**Tuning the volume per atom of RbIn2MoF6 (Fm-3m) by pressure**

RbIn2MoF6 (Fm-3m): which pressure gives a volume per atom of 17.70 Å³, to within 0.20 Å³? Calculations with PBE in VASP should answer this. Only 0, 2, 4, 6 and 8 GPa can be run, and nothing else is available.

Began at 0 GPa and got 20.82 Å³. 4 GPa next, because the value is too high and pressure lowers the volume per atom. Result: 18.97 Å³. A straight line through the last two runs reaches the target at about 6.7 GPa. Nearest available setting is 6 GPa, which gives 18.33 Å³. From a linear estimate the target lies at about 8.0 GPa. The run at 8 GPa, as near as is available, gives 17.81 Å³. That meets the target of 17.70 Å³ within tolerance. No further runs needed.